# Crystals of space group P6_3/mmc screened for a prescribed elastic constant C12

An elastic constant C12 of 25.63 GPa, within 3.00 GPa, is the target of this search among 10 crystals of space group P6_3/mmc. For each candidate, the elastic constant C12 is obtained from a separate SevenNet-0 calculation in SevenNet.

Values of mean nearest-neighbour distance from earlier calculations are given for each candidate in the following table.

```
candidate,mean nearest-neighbour distance (Å)
GaInSe3,2.6249
BaZrS3,2.7532
GaBiO3,2.0460
Zr2InC,2.5318
Mg4ScAlO7,1.9675
ZrW3C2,2.2975
Zr2AlC,2.4948
Zn3Al,2.6898
Na2Te,3.1961
BaCuO3,2.1255
```

Among crystals of space group P6_3/mmc, earlier results show that the elastic constant C12 is mostly lower where the mean nearest-neighbour distance is larger. The candidates are chosen with this in mind.

The search starts with BaCuO3, which gives 67.79 GPa. A larger mean nearest-neighbour distance is sought in the next candidate because the last result lies above the target. This leads to Zr2AlC, with 2.4948 Å, which gives 80.73 GPa. The calculation of Zr2AlC does not follow the rule of thumb, as the result moved away from the target. Other factors besides the mean nearest-neighbour distance are thus involved, and the search continues. A larger mean nearest-neighbour distance is sought in the next candidate because the last result lies above the target. This leads to Na2Te, with 3.1961 Å, which gives 25.69 GPa. The target is thereby met within the tolerance, and this crystal is taken as the one looked for.